**The biaxial strain in the (001) plane at which Ca2SiO4 (Pnma) attains a prescribed band gap**

For Ca2SiO4 (Pnma), the biaxial strain in the (001) plane is sought at which the band gap equals 4.257 eV within a tolerance of 0.010 eV. The calculations use PBEsol in VASP 6.6.1. At settings other than -4.5, -3, -1.5 and 0 %, no runs could be done.

The calculation at 0 % serves as a starting point and gives 4.225 eV. The first run was made at one end of the available range of settings, and its value was too low. Only settings on one side therefore remain, and the next run, at −1.5 %, gives 4.285 eV. The settings −1.5 % and 0 % are adjacent, and the target of 4.257 eV lies between their results, but neither result falls within the tolerance. The closer of the two is −1.5 %, with 4.285 eV. Linear interpolation between them reaches the target at about −0.8 %.